### Screening crystals that contain lanthanum by elastic constant C33

The question was which of 10 crystals that contain lanthanum has an elastic constant C33 of 38 GPa, within 7 GPa. The elastic constant C33 had to be calculated with SevenNet-0 in SevenNet 0.13.0 for one candidate at a time.

Earlier calculations provide the formation energy for all of the candidates, which I list here.

\begin{tabular}{lrr}
\hline
candidate & structure & formation energy (eV/atom) \\
\hline
LaY4P5 & R-3m & -1.62 \\
La4BiSb & I4mm & -0.83 \\
La3AlO6 & R-3 & -3.30 \\
KLaRu2O6 & P4/mmm & -1.72 \\
LaY & P3m1 & 0.02 \\
La6ZnInC2 & P4/mmm & -0.28 \\
LaYO3 & P3m1 & -3.47 \\
LaYGa2O6 & P4/mmm & -2.56 \\
LaSc2AlO6 & P-3m1 & -3.11 \\
La2Ti3AuSi4 & P-4m2 & -0.74 \\
\hline
\end{tabular}

Earlier results for crystals that contain lanthanum show that those with a higher formation energy mostly have a lower elastic constant C33. I used this to guide the choice of candidates.

1. Starting with KLaRu2O6, I obtained an elastic constant C33 of 251 GPa.
2. Since this exceeds the target, I turned to a crystal with a higher formation energy, namely LaY (0.02 eV/atom), and obtained 34 GPa.

That result identifies the crystal I was looking for, and no further candidates were examined.